At which pressure does CoSn (P6/mmm) reach a lattice parameter c of 4.123 Å, within 0.007 Å? I worked this out with PBEsol calculations in SIESTA 5.4.2. Runs are possible at 0, 5, 10 and 20 GPa and at no setting in between.

The first run, at 0 GPa, gave 4.189 Å. With the current value too high, and given that pressure usually shortens the lattice parameters, the sensible next step was 5 GPa. It produced 4.146 Å. A straight line through the last two runs reaches the target at about 7.7 GPa. The nearest setting available is 10 GPa, which gave 4.111 Å. Neither of the adjacent settings 5 GPa and 10 GPa gets within the tolerance, although 4.123 Å lies between what they give. The best of them is 10 GPa, with 4.111 Å. By linear interpolation the target would be reached at about 8.3 GPa, which is not one of the available settings.